This section searches 10 crystals of space group P2_1 that contain oxygen for a transverse speed of sound of 4.229 km/s, within 0.060 km/s. Each candidate is calculated in turn with PBEsol in the unnamed plane-wave code.

Earlier calculations give the mean nearest-neighbour distance for every candidate. They are listed below.

| candidate | mean nearest-neighbour distance (Å) |
|---|---|
| LaTaO4 | 2.0572 |
| SiGeO4 | 1.6650 |
| YTaO4 | 2.0325 |
| ScNbO4 | 1.9995 |
| LuNbO4 | 2.0121 |
| YNbO4 | 2.0149 |
| ScTaO4 | 2.0087 |
| SiGeN2O | 1.6980 |
| LuTaO4 | 2.0260 |
| NbAlO4 | 1.9022 |

The choice of candidates is guided by earlier results. For crystals of space group P2_1 that contain oxygen, those with a larger mean nearest-neighbour distance mostly have a lower transverse speed of sound.

NbAlO4 is calculated first. It gives 4.589 km/s.

This result is too high. A crystal with a larger mean nearest-neighbour distance is therefore next. This is ScNbO4, with a mean nearest-neighbour distance of 1.9995 Å. It gives 4.227 km/s.

The result matches the target of 4.229 km/s within the tolerance. The search ends with this crystal.